**B2SbP (P-4m2): setting the lattice thermal conductivity at 300 K by changing the shear strain between [110] and [001]**

The target is a lattice thermal conductivity at 300 K of 181.50 W/(m K) for B2SbP (P-4m2), with a tolerance of 0.90 W/(m K). The shear strain between [110] and [001] is varied, and each setting is calculated with PET-MAD-S 1.6 in UPET 0.3.1. Only the values 0, +1.12, +2.25 and +3.38 % can be sampled in the calculations.

The search begins at 0 %, which gives 193.27 W/(m K).

Run one used the outermost setting, and the value came out too high. The remaining settings are all on one side. The search moved to +1.12 %. This run gave 181.19 W/(m K).

At +1.12 %, the value is 181.19 W/(m K). This meets the target of 181.50 W/(m K). The search took two runs.